**A target transverse speed of sound sought across crystals of four elements**

The question considered is which of 9 crystals of four elements reaches a transverse speed of sound of 2.705 km/s, with a tolerance of 0.100 km/s. The transverse speed of sound is computed candidate by candidate, with MACE-MPA-0 in MACE. For reference, the mean nearest-neighbour distances of the candidates, taken from earlier calculations, are as follows.

```
candidate    structure  mean nearest-neighbour distance (Å)
Zn4Cd3HgSe8        R3m                               2.5424
AlIn3Sb3N         P3m1                               2.5538
Mg2Zn3CdS6        P31m                               2.3937
La2AgIrSb2         R3m                               2.7994
ScNb2AlO8           Cm                               1.9191
Li2CoSnS4        I-42m                               2.3415
ZrHf2VN4          Pmm2                               2.2090
Sc2AlInO6           R3                               1.9979
TiCrCN            Pmmm                               2.0273
```

The choice of candidate is guided by earlier results for crystals of four elements: where the mean nearest-neighbour distance is larger, the transverse speed of sound is mostly lower.

1. The first candidate is ZrHf2VN4, with a transverse speed of sound of 3.423 km/s.
2. The value is above the target. Next comes a crystal with a larger mean nearest-neighbour distance: Mg2Zn3CdS6, at 2.3937 Å. Its result is 2.637 km/s.

As the result falls within the tolerance, this crystal is the one the search was for.